## Matching a wanted minimum direct gap within crystals that contain aluminium

Which of these 13 crystals that contain aluminium has a minimum direct gap of 1.433 eV, within 0.100 eV? We calculate the minimum direct gap one candidate at a time with WC in GPAW 26.7.0. All geometries come from an earlier relaxation with r2SCAN. The table gives the known mean atomic mass of each candidate.

| candidate | structure | mean atomic mass (u) |
|---|---|---|
| NbAlPb2O6 | Amm2 | 63.03 |
| TaAlPt | half-Heusler | 134.34 |
| NbAlSn2O6 | Amm2 | 45.33 |
| AlGaInAs3 | Cm | 72.72 |
| AlGaInP3 | Cm | 50.74 |
| AlGa2In3N6 | Amm2 | 49.58 |
| LaAl2BiO6 | P-3m1 | 49.78 |
| ScAl2GaS6 | R3 | 36.10 |
| AlGaInSb3 | Cm | 96.13 |
| Al2GaInSb4 | P-4m2 | 90.69 |
| AlAsO4 | I-4 | 27.65 |
| LuSc2AlO6 | P-6m2 | 38.79 |
| AlGa2N3 | Imm2 | 34.74 |

In earlier results for crystals that contain aluminium, those with a higher mean atomic mass have tended to show a smaller minimum direct gap, and we use that to choose the next candidate.

The search opens with LaAl2BiO6. Its minimum direct gap is 2.449 eV. The value is too high, so we went for AlGaInAs3, which has a higher mean atomic mass of 72.72 u. It gives 0.469 eV. A straight line through the last two results puts the target at a mean atomic mass of about 61.55 u. Of the candidates left, NbAlPb2O6 comes closest, with 63.03 u, and it gives 1.483 eV. So this is the crystal we were looking for, and the search ends after three runs.